# Screening crystals of the Cu3Au type for a target minimum optical phonon frequency

This entry records a search among 16 crystals of the Cu3Au type for one with a minimum optical phonon frequency of 77 cm⁻¹, within 4 cm⁻¹. Candidates are calculated one after another with PET-OMat-S, using UPET.

The candidates and their mean nearest-neighbour distance, taken from earlier calculations, are shown below.

| candidate | mean nearest-neighbour distance (Å) |
|---|---|
| Pt3Rh | 2.781 |
| CoCu3 | 2.543 |
| La3In | 3.588 |
| CoAu3 | 2.860 |
| Ag3Sb | 3.032 |
| Ni3Pt | 2.578 |
| TiRh3 | 2.720 |
| FeNi3 | 2.497 |
| VPt3 | 2.770 |
| CoAg3 | 2.852 |
| FeCu3 | 2.568 |
| Co3Pd | 2.578 |
| Fe3Sb | 2.682 |
| TaRu3 | 2.755 |
| NiPt3 | 2.738 |
| Mg3Ni | 2.919 |

The choice is guided by earlier results for crystals of the Cu3Au type: in these, the minimum optical phonon frequency is mostly lower where the mean nearest-neighbour distance is larger. TiRh3 is tried first and gives 161 cm⁻¹. Too high, so Ag3Sb is chosen next for its larger mean nearest-neighbour distance of 3.032 Å. Its result is 79 cm⁻¹. This is the crystal being sought, so the search ends here.